Tuning the volume per atom of AlP (zinc blende) by strain along [001] under uniaxial stress

Which strain along [001] under uniaxial stress gives AlP (zinc blende) a volume per atom of 21.00 Å³, within 0.01 Å³? This is determined with PBE in GPAW. No settings other than -2, -1, 0, +1 and +2 % are available for runs.

A first run at +2 % yields 21.07 Å³. The value so far is too high. Since stretching a crystal usually gives it more volume, the next run uses +1 %, which gives 21.00 Å³. The result is within the tolerance, and the search stops.